At what strain along [0001] under uniaxial stress does the minimum direct gap of Cd5Se2S3 (R3m) come to 1.083 eV within 0.004 eV? I determined this with SCAN calculations in VASP. I used structures relaxed with PBEsol as input for these calculations. The available runs cover -0.75, 0, +0.75 and +1.5 % and nothing in between.

At 0 % the result is 1.057 eV. That is too low, and one run does not tell me which way to go, so I try -0.75 % next. It gives 1.085 eV. This result meets the target within the tolerance, and two runs were enough. An interpolation between the runs puts exactly 1.083 eV at about -0.696 %.